The density of crystals of space group P6_3 and the search for a prescribed value

The aim is to identify, among 12 crystals of space group P6_3, one with a density of 5.03 g/cm³ within 0.08 g/cm³. The candidates are calculated one after the other with MACE-MPA-0 in MACE. The table below lists the known mean atomic mass of each candidate.

| candidate | mean atomic mass (u) |
|---|---|
| La3AgSiS7 | 64.76 |
| CsLiSO4 | 33.70 |
| RbLiSO4 | 26.92 |
| LiAgSO4 | 30.12 |
| RbInSiO4 | 41.77 |
| InI3O9 | 49.19 |
| FeI3O9 | 44.66 |
| GaI3O9 | 45.72 |
| La3AgSnS7 | 72.31 |
| La3AgGeS7 | 68.47 |
| KAlGeO4 | 28.96 |
| AlI3O9 | 42.44 |

For crystals of space group P6_3, a higher mean atomic mass has mostly been found to go with a higher density in earlier results, and the choice of the next candidate is guided accordingly. The search begins with FeI3O9, and its density is found to be 4.47 g/cm³. A crystal with a higher mean atomic mass is needed because the last value is too low. The choice falls on La3AgSiS7 (mean atomic mass 64.76 u), which gives 4.63 g/cm³. The value is too low. The next candidate is therefore La3AgSnS7, whose mean atomic mass is higher, at 72.31 u, and for which 4.98 g/cm³ is obtained. Since this value lies within the tolerance, the crystal is identified as the one that was sought, three runs having been made in all.